Screening films that contain scandium for a target ionisation energy

Using PBE in CP2K, we calculate the ionisation energy of one candidate after another from 15 films that contain scandium until one comes within 0.10 eV of 7.60 eV. The table below lists the band gap of each candidate, taken from earlier calculations.

```
candidate,crystal structure,film,band gap (eV)
Y2ScAlN4(11-20),R3m,6.6 Å,1.323
Sc5InN6(010),Cmmm,6.8 Å,0.840
ScCuS2(11-20),P3m1,3.7 Å,1.662
YScN2(110),P4/mmm,7.1 Å,0.169
YScAlInN4(010),Cm,7.0 Å,1.476
ScNbO4(001),I4_1/a,10.6 Å,3.278
ScAlIn2N4(010),Cm,6.9 Å,1.266
LaScO3(001),Pnma,5.7 Å,3.239
Sc3AlIn2N6(100),C2/m,13.5 Å,1.516
ScN(110),rock salt,9.6 Å,0.500
Sc2SeC(11-20),R3m,11.4 Å,1.073
Sc4InN5(100),I4/m,14.4 Å,1.126
ScPO4(100),I-4,11.4 Å,2.693
Sc2GeTe2Se2(100),Imm2,5.7 Å,0.689
YSc4N5(100),C2/m,18.8 Å,0.284
```

Since earlier results for films that contain scandium show the ionisation energy mostly to be higher when the band gap is larger, the candidates are chosen with this in mind.

We start with Sc5InN6(010). Its ionisation energy is 3.83 eV.

That is too low, so the next candidate is a crystal with a larger band gap: ScNbO4(001), whose band gap is 3.278 eV. It gives 7.66 eV.

This crystal is therefore the one we were looking for, and no further candidates need checking.